The question is which isotropic strain brings the volume per atom of SiO2 (rutile) to 8.20 Å³, within 0.04 Å³. It is answered with LDA in the unnamed plane-wave code. The data set covers 0, +0.6, +1.2, +1.8, +2.4 and +3 % and no other settings.

The first run, at 0 %, gives 7.66 Å³. The value so far is too low. Since a stretched lattice has more volume per atom, the next run uses +1.8 %. It gives 8.08 Å³. The last two runs give a linear estimate of about +2.31 %. The next run is at +2.4 %, the nearest available setting. It gives 8.22 Å³. This matches the target of 8.20 Å³ within the tolerance. The search stops after three runs.